Among 15 crystals that contain nitrogen, we look for an effective electron mass of 0.620 mₑ, within 0.030 mₑ, by computing one candidate at a time with MS2 in GPAW 26.7.0. Earlier calculations give the following values of minimum direct gap for the candidates.

```
candidate,structure,minimum direct gap (eV)
GaAlN2,P-4m2,2.880
YBe2N2Cl,P-6m2,1.921
Be2InN2Cl,P-6m2,1.118
HfPbN2,P4/nmm,0.594
ScAlN2,P-4m2,3.176
GaN,zinc blende,1.597
BN,zinc blende,9.832
Al4SeCN2,I-42m,0.709
InBN2,P3m1,0.839
B2PN,R3m,1.966
AlN,zinc blende,4.508
LaBe2N2Cl,P-6m2,1.654
InBN2,P-4m2,0.909
GaBN2,R3m,3.144
NaCNO,R3m,4.993
```

For crystals that contain nitrogen, a larger minimum direct gap mostly goes with a larger effective electron mass in earlier results. We use this trend to choose the next candidate.

We start with AlN and obtain an effective electron mass of 0.370 mₑ.

A larger minimum direct gap should raise the result, so we calculate NaCNO, with 4.993 eV, and find 0.636 mₑ.

This crystal is therefore the one we look for, and the search ends.